The question here is at which pressure the density of GeSn5C4 (R3m) reaches 7.166 g/cm³, within 0.040 g/cm³. Calculations with MACE-MPA-0 in MACE answer it. One thing to be aware of is that the setting cannot be varied freely. Runs are possible at 0, 5, 10, 15 and 20 GPa and at no other values.

I started at 0 GPa, which gives 6.455 g/cm³. The current result is too low, and pressure raises the density. Putting those two together, the next setting to try was 5 GPa. It gave 6.755 g/cm³. The last two points, joined by a straight line, hit the target at about 11.9 GPa. The nearest setting to that is 10 GPa, which comes out at 6.976 g/cm³. A linear estimate from the last two runs suggests 14.3 GPa. I ran the nearest available setting, 15 GPa, and got 7.165 g/cm³. This result is within the tolerance, which ends the search.